The question is at which share of Si replaced by Hf the Poisson's ratio of SiO2 (rutile) comes to 0.208, within 0.004. It was answered by calculations with PBEsol using VASP 6.6.1. Runs are restricted to the settings 0, 25, 75 and 100 %.

The calculation at 100 %, the first of the series, gave 0.300. Since the first run, at the outermost setting, gave too high a value, only one direction was left open. Accordingly, 75 % was examined next, and 0.299 was obtained.

The change was in the correct direction but insufficient. A run at 0 %, further along, gave 0.210. This lies within the tolerance, and the search was ended after three runs.